The goal is the strain along [100] under uniaxial stress that brings the band gap of Al2GaInN4 (Pm) to 1.58 eV, within 0.01 eV. We calculate with PBEsol in VASP. For this question, the data set offers runs at -0.75, 0, +0.75 and +1.5 % and nowhere else.

Starting at 0 %, the calculation gives 1.63 eV.

That is too high, and one run does not show which way to go, so a second run follows at +1.5 %. It gives 1.52 eV.

A straight line through the two latest runs hits the target at roughly +0.68 %. At +0.75 %, the nearest available setting, the result is 1.58 eV.

This lies within the tolerance, so the search stops.